Which of 11 films with (010) faces has an ionisation energy of 5.444 eV, within 0.100 eV? The ionisation energy is calculated with HSE06 in VASP, one candidate at a time. Before these calculations, all structures had been relaxed with PBE. The table lists the band gap of every candidate, taken from earlier calculations.

```
candidate        crystal structure                   film  band gap (eV)
Ge2Sb2Te5(010)                  Cm                 12.2 Å          0.770
Cd3TeSeS(010)                   Cm                  8.8 Å          2.305
GeSnO4(010)                   Cmmm                 13.3 Å          2.231
Si4GeSn(010)                  Imm2        4.0 Å, H-capped          2.312
Ga2InSb3(010)                 Imm2                 20.2 Å          0.841
AlGa2SbAs2(010)                 Cm                  6.3 Å          0.842
Ga3As2P(010)                  Imm2                 18.0 Å          1.702
Ge5Te3SeS(010)                  Cm                  8.2 Å          1.322
Si2N2O(010)                 Cmc2_1                 11.1 Å          4.468
YScInN3(010)                     –  7 Å, Y at the surface          2.284
SnPbTeS(010)                    Cm                  6.6 Å          0.804
```

The candidates are films with (010) faces. Earlier results for films with (010) faces indicate that a larger band gap mostly comes with a higher ionisation energy, and this guides which candidate is tried. A first calculation for GeSnO4(010) yields 8.584 eV. The result exceeds the target. Next is Ge2Sb2Te5(010), whose band gap is smaller at 0.770 eV, and it gives 4.839 eV. Linear estimate: a band gap of about 1.006 eV. The nearest remaining candidate, AlGa2SbAs2(010) (0.842 eV), gives 5.380 eV. The search stops here, since this crystal meets the target. Total: three runs.